# A search over the biaxial strain in the (110) plane for a target volume per atom of K2Si2O5 (I4_1/a)

At which biaxial strain in the (110) plane does K2Si2O5 (I4_1/a) attain a volume per atom of 16.258 Å³ within 0.020 Å³? I address this question with PBEsol in Quantum ESPRESSO. The settings available to me were -2, -1, 0, +1 and +2 %, and I have no results in between.

My first run, at 0 %, gives 16.360 Å³.

At this point my result was too high. It is known that stretching a crystal usually gives it more volume, so the next setting I chose was -2 %, and it yielded 16.179 Å³.

The last two runs, joined by a straight line, put the target at roughly -1.1 %. At -1 %, the nearest available setting, I find 16.253 Å³.

This matches the target of 16.258 Å³ within the tolerance, so I stopped the search after three runs.